## NiSi2 (fluorite): finding the biaxial strain in the (001) plane that gives a chosen minimum optical phonon frequency

This search looks for the biaxial strain in the (001) plane that brings the minimum optical phonon frequency of NiSi2 (fluorite) to 290 cm⁻¹, with a tolerance of 1 cm⁻¹, using PBE calculations run in VASP. The available settings for this search are -1.2, 0, +1.2 and +2.4 %, so the answer has to be taken from these alone.

At 0 %, the starting point, the result is 297 cm⁻¹. Because the value lies above the target and the direction is not yet known, we add a run at +1.2 %. It yields 290 cm⁻¹. Since this matches the target of 290 cm⁻¹ within the tolerance, no further runs are needed.